Target isotopically pure lattice thermal conductivity at 300 K: a search through crystals of space group P-4m2

Task: find which of 13 crystals of space group P-4m2 had an isotopically pure lattice thermal conductivity at 300 K of 64.32 W/(m K), within 3.00 W/(m K). The isotopically pure lattice thermal conductivity at 300 K was calculated with PET-OMat-S in UPET, one candidate at a time.

For each candidate the transverse speed of sound had been calculated before. The table gives these values.

```
candidate  transverse speed of sound (km/s)
ScInN2                                  3.0
Al2CO                                   5.8
Mg2SeS                                  2.5
ScAl5N6                                 5.4
ScAlN2                                  4.4
AlBAs2                                  3.8
In3AsP2                                 2.5
Cd2TeSe                                 1.6
ScAlGa2N4                               4.1
YGaN2                                   2.6
Si7Sn                                   4.1
InAlSb2                                 2.2
Al2SbP                                  3.2
```

Among crystals of space group P-4m2, a higher transverse speed of sound had mostly gone with a higher isotopically pure lattice thermal conductivity at 300 K in earlier results. The search was steered by this.

The search began with In3AsP2. Result: 27.96 W/(m K). The last result was below the target. Next was ScAlGa2N4, chosen for its higher transverse speed of sound of 4.1 km/s, and it gave 62.51 W/(m K). Its result lay within the tolerance, so this was the crystal looked for. The search ended after two runs.